For AlInCu2O4 (P-3m1), we vary the biaxial strain in the (0001) plane until the volume per atom matches 11.37 Å³ to within 0.02 Å³, calculated with PBEsol in GPAW 26.7.0. Runs can be carried out only at -2.4, -1.6, -0.8 and 0 %, with no intermediate settings.

A first calculation at 0 % returns 11.79 Å³. -0.8 % is chosen next because the value is too high and stretching a crystal usually gives it more volume. This run gives 11.65 Å³. A straight line through the last two runs reaches the target at about -2.40 %. The nearest available setting, -2.4 %, gives 11.37 Å³. The result is close enough to the target of 11.37 Å³, so no further runs are needed.